The question is which biaxial strain in the (0001) plane gives Ba2CuClO2 (R-3m) a mean nearest-neighbour distance of 2.303 Å, within 0.001 Å. It is answered by calculations with PBEsol, carried out in SIESTA 5.4.2. Calculations are available only at the following settings: -2, -1, 0, +1 and +2 %.

A first calculation at 0 % gives 2.297 Å. The next run uses +2 % and gives 2.309 Å. This choice follows from the value so far being too low, since stretching a crystal usually moves its atoms apart.

A linear estimate based on the last two runs gives about +1.0 %. Taking the nearest available setting, +1 %, the result is 2.303 Å. This is within the tolerance, and the search ends after three runs.